Calculations with PBEsol in VASP 6.6.1 tell us at which strain along [100] under uniaxial stress the transverse strain of Zn2SeS (Cm) equals 0.162 % within 0.030 %. The available runs use -1, -0.5, +0.5 and +1 %, and nothing lies in between.

The search begins at +0.5 %, which gives −0.157 %. So far the value is too low. We know that a crystal that is stretched in one direction usually shrinks across it. This points to −1 % as the next setting, and it yields 0.310 %.

A linear estimate gives about −0.52 %. Since −0.5 % is the nearest available setting, we run it and get 0.154 %. That is close enough to the target of 0.162 %, and the search ends here.